Our aim is to find the pressure at which Ti (hcp) has a minimum optical phonon frequency of 173.5 cm⁻¹, within 0.6 cm⁻¹. To this end we carry out a series of MEAM calculations in LAMMPS 22 Jul 2025. The calculations, however, can be carried out only at 0, 3, 6, 9 and 12 GPa, so any answer has to come from among these settings.

The search opens with a run at 0 GPa, which gives 170.4 cm⁻¹.

A value that is too low at an end of the range tells us which way to go, since settings exist on one side only. The next step is 6 GPa, and this run gives 176.6 cm⁻¹.

If we draw a straight line through the last two results, it meets the target at roughly 3.0 GPa. We therefore run at 3 GPa, the closest setting available, and obtain 173.6 cm⁻¹.

The result therefore lies close enough to the target of 173.5 cm⁻¹, and we stop after three runs.